Target: a transverse strain of 0.28 % for Si3SnC4 (Amm2), with a tolerance of 0.04 %. We vary the strain along [100] under uniaxial stress and calculate each case with SevenNet-l3i5 in SevenNet 0.13.0. The available runs are at -1.6, -0.8, +0.8 and +1.6 % only.

The first calculation is at -0.8 %, and it gives 0.20 %. So far the result is too low. The physics helps here: a crystal that is stretched in one direction usually shrinks across it. Following that, we run -1.6 % and obtain 0.40 %. So the search ends without a match. -1.6 % and -0.8 % are adjacent settings that bracket 0.28 %, but neither is close enough. Of the two, -0.8 % is closer, giving 0.20 %. A linear estimate puts the crossing at about -1.12 %.